In this exercise, the strain along [010] under uniaxial stress is varied until the volume per atom of Mo4Se7S (Cm) equals 19.560 Å³ within 0.020 Å³. The values are calculated with PET-OMat-S+D3(BJ) using UPET. Runs may be carried out at -1.6, -0.8, 0, +0.8 and +1.6 %, and at no other settings.

We begin at 0 %, which yields 19.476 Å³.

Because stretching a crystal usually gives it more volume, a result that is too low tells us on which side of the current setting to look. The next run uses +0.8 % and yields 19.561 Å³.

This value is close enough to 19.560 Å³, and the search is complete after two runs.

Interpolated between the runs, the setting for exactly 19.560 Å³ is about +0.791 %.